### Finding the pressure that gives MgCdSn2O6 (R3) the wanted lattice parameter a

The aim here is to find the pressure at which MgCdSn2O6 (R3) has a lattice parameter a of 5.40 Å, within 0.01 Å. The calculations use PBEsol in VASP. Keep in mind that results exist only at 0, 2.5, 5 and 10 GPa.

At 10 GPa, the first result is 5.32 Å.

The value so far is too low. Since pressure usually shortens the lattice parameters, the next setting to try is 5 GPa, which gives 5.36 Å.

Drawing a straight line through the last two results puts the target near 0.0 GPa. The nearest setting we can use is 0 GPa, with a result of 5.40 Å.

This is close enough to the target of 5.40 Å, and the search ends after three runs.